Tuning the mean nearest-neighbour distance of WAsBr (P-6m2) by pressure

Task: find the pressure at which WAsBr (P-6m2) has a mean nearest-neighbour distance of 2.615 Å (tolerance 0.001 Å). Calculations are run with PBE+D3(BJ) in VASP. The available settings are limited to 0, 1.5, 3 and 6 GPa.

Run 1, at 0 GPa: 2.629 Å. Result so far: too high. It is known that pressure usually brings the atoms closer together. Accordingly, 3 GPa was run next and gave 2.615 Å. The value is within the tolerance, and the search was stopped here, after two runs.